Screening of crystals of space group I4/mmm that contain nitrogen for a target formation energy

The task is to find which of 16 crystals of space group I4/mmm that contain nitrogen has a formation energy of −1.2718 eV/atom, within 0.0700 eV/atom. Single-candidate runs with PET-OMat-S in UPET 0.3.1 are used.

The mean nearest-neighbour distance of each candidate, known from earlier calculations, is listed below.

| candidate | mean nearest-neighbour distance (Å) |
|---|---|
| Li2SiN2 | 1.797 |
| ZrNb2CN2 | 2.210 |
| Co5Pd3N2 | 2.076 |
| Nb2VN3 | 2.114 |
| Zr3Ti2N5 | 2.201 |
| HfCr2CN2 | 2.055 |
| Li2CN2 | 1.573 |
| Nb2MoN3 | 2.136 |
| Sc2AlN3 | 2.100 |
| Ti2Nb3N5 | 2.154 |
| Li2GeN2 | 1.856 |
| LiAg2BN2 | 1.944 |
| HfV2CN2 | 2.051 |
| ZrMo2CN2 | 2.147 |
| Hf2CrN3 | 2.143 |
| Hf3Ti2N5 | 2.196 |

Earlier results for crystals of space group I4/mmm that contain nitrogen show that those with a larger mean nearest-neighbour distance mostly have a lower formation energy. This guides the choice of candidates. Hf3Ti2N5 is taken first. Result: −1.7864 eV/atom. The value is below the target. The next candidate, HfV2CN2, has a smaller mean nearest-neighbour distance (2.051 Å) and gives −0.9360 eV/atom. By a linear estimate, the target corresponds to a mean nearest-neighbour distance of roughly 2.108 Å. Of those left, Nb2VN3, at 2.114 Å, is the closest and yields −0.9335 eV/atom. With Nb2VN3, the result moved away from the target instead of toward it. The mean nearest-neighbour distance alone does not decide, and the search is continued. Since the result exceeds the target, the search turns to Ti2Nb3N5, whose mean nearest-neighbour distance is larger, at 2.154 Å. Its result is −1.2667 eV/atom. This meets the target within the tolerance, and the search among the crystals ends here.